# Finding the biaxial strain in the (0001) plane at which TiS2 (CdI2 type) reaches a target maximum zone-centre phonon frequency without LO shift

The task is set for TiS2 (CdI2 type). At which biaxial strain in the (0001) plane does its maximum zone-centre phonon frequency without LO shift come to 354.4 cm⁻¹, within 3.0 cm⁻¹? Calculations with PBE+D3(BJ) in VASP are used to answer this. Calculations can be carried out at -3, 0, +1.5 and +3 %, and at no other settings.

A first run at 0 % gives 383.5 cm⁻¹. This result is too high. To find the direction, a second run is needed. At +1.5 %, it gives 368.9 cm⁻¹. The target is placed at about +3.0 % by a straight line through the last two runs. The run at +3 %, the nearest setting, gives 353.9 cm⁻¹. At +3 %, 353.9 cm⁻¹ is obtained. This meets the target of 354.4 cm⁻¹. In all, three runs were made.